For Al5Cu4Ag3 (Cmm2), we look for the pressure that brings the mean nearest-neighbour distance to 2.45 Å, within 0.01 Å. Each run uses EAM in LAMMPS. Here the calculations cover 0, 5, 10 and 20 GPa and no other settings.

We start at 0 GPa and get 2.59 Å. Right now we are too high. Here the physics helps: pressure usually brings the atoms closer together. That points us to 10 GPa, which gives 2.52 Å. A straight line through the last two runs hits the target at about 20.0 GPa. The nearest setting we can use is 20 GPa, and it gives 2.45 Å. We are within the tolerance now, so we can stop. In total it takes three runs.